At which isotropic strain does the volume per atom of HfO2 (fluorite) reach 10.41 Å³, within 0.06 Å³? We answer this with PBE calculations in the unnamed code. The calculations can be set up for the following settings and no others: -3, -2.5, -2, -1.5, -1, -0.5, 0, +0.5, +1.5, +2, +2.5 and +3 %.

At 0 %, the first calculation yields 11.04 Å³. The value so far is too high. Since a stretched lattice has more volume per atom, the next run uses -1 %. It gives 10.71 Å³. A straight line through the last two points hits the target at about -1.91 %. At -2 %, the closest available, we obtain 10.39 Å³. The target is reached at -2 %, with 10.39 Å³. This took three runs.